This example shows how to search 9 crystals that contain nitrogen for a band gap of 3.634 eV, to within 0.100 eV, by calculating the band gap of one candidate at a time with r2SCAN in GPAW. These calculations start from crystal structures that had been relaxed with another method, namely PBE.

The mean atomic mass is already known for all the candidates. It is listed below.

| candidate | structure | mean atomic mass (u) |
|---|---|---|
| Al2Ga4SbPN4 | Cm | 45.1 |
| Ga3As2N | P3m1 | 62.2 |
| ZrHfMo4N6 | P3m1 | 61.5 |
| Al3AsPN | P3m1 | 33.5 |
| SiGeN2O | Cm | 28.9 |
| GaInBN3 | P3m1 | 39.6 |
| TiN | rock salt | 30.9 |
| Be2InN2Cl | P-6m2 | 32.7 |
| Al3Ga3P5N | Cm | 38.2 |

In earlier results for crystals that contain nitrogen, the mean atomic mass and the band gap mostly move in opposite directions, with a higher mean atomic mass going with a smaller band gap. This tells us which candidate to pick.

1. The search starts with Al3AsPN, for which we obtain 0.000 eV.
2. Since the value is too low, we look for a lower mean atomic mass. SiGeN2O has 28.9 u, and its result is 3.957 eV.
3. A linear estimate from the last two results suggests a mean atomic mass of about 29.3 u. Among those left, TiN is nearest at 30.9 u. Its result is 0.000 eV.

Here the search finishes, and it has not turned up the crystal we wanted. Based on our results and on the rule used to choose candidates, a mean atomic mass between 28.9 u and 30.9 u would be expected, but none of the candidates still untried has one. Of everything we computed, SiGeN2O's value of 3.957 eV was the closest.